### Search over biaxial strain in the (0001) plane for a set minimum direct gap in GaInAsP (R3m)

Calculations with HSE06, run in VASP 6.6.1, are used to find the biaxial strain in the (0001) plane at which GaInAsP (R3m) has a minimum direct gap of 0.759 eV to within 0.004 eV. Before the calculations, the structures were relaxed using PBEsol. Only the following settings can be calculated: -1, -0.5, 0, +0.5 and +1 %.

Starting at +1 % gives 0.677 eV. Because the opening run sat at an extreme of the range and fell short, the search can move in one direction only. 0 % is next and yields 0.720 eV. A linear estimate from the last two runs puts the target near −0.91 %. The closest setting available, −1 %, gives 0.758 eV. The result is close enough to the target, and no further runs are needed.